**Screening of crystals that contain arsenic for a specified longitudinal speed of sound**

Which of 12 crystals that contain arsenic comes to a longitudinal speed of sound of 3.3 km/s, within 0.1 km/s, was determined through successive PET-OMAD-S calculations in UPET 0.3.1, one candidate per run. For each candidate, the mean nearest-neighbour distance had already been calculated. These values are as follows.

```
candidate,structure,mean nearest-neighbour distance (Å)
AlGaIn8As4P6,P1,2.499
Ta4AsP3,C2,2.517
Al2InBiAs2,P3m1,2.559
Li4Zn4As3P,P-43m,2.500
Al7InSb7As,Cm,2.612
Cd2Sn2AsP3,C2,2.539
In3SbAsP,Cm,2.610
AlGa2As3,Cmc2_1,2.451
Zn4InAs3,P4/mmm,2.625
B3SbAs2,Imm2,2.095
K3Cu3As2,R-3m,2.737
PdPtAs4,P2_1/c,2.453
```

For crystals that contain arsenic, earlier calculations indicate that the longitudinal speed of sound is mostly lower where the mean nearest-neighbour distance is larger. The search made use of this. Starting with Al2InBiAs2, the calculation gives a longitudinal speed of sound of 3.8 km/s. As the value is above the target, Al7InSb7As is chosen next for its larger mean nearest-neighbour distance of 2.612 Å, and it gives 4.5 km/s. The outcome for Al7InSb7As runs counter to the expected trend, so the mean nearest-neighbour distance cannot be the sole guide. Since the value exceeds the target, the next candidate is K3Cu3As2, whose mean nearest-neighbour distance is larger at 2.737 Å. Its result is 3.3 km/s. Its result meets the target of 3.3 km/s within the tolerance, which identifies it as the crystal sought.